The question was at which biaxial strain in the (0001) plane the density of SnSeS (P3m1) would be 5.503 g/cm³, with a tolerance of 0.007 g/cm³. It was answered by runs with LDA in GPAW. The available settings were limited to -1.5, -0.75, 0, +0.75 and +1.5 %, and no runs were made at other values.

The run at −0.75 % came first and gave 5.564 g/cm³.
The value so far was too high. Since stretching a crystal usually lowers its density, the next run used 0 %, which gave 5.529 g/cm³.
The straight line through the two most recent results crossed the target near +0.56 %. At +0.75 %, the nearest available setting, the result was 5.499 g/cm³.
With this value inside the tolerance, the search was complete after three runs.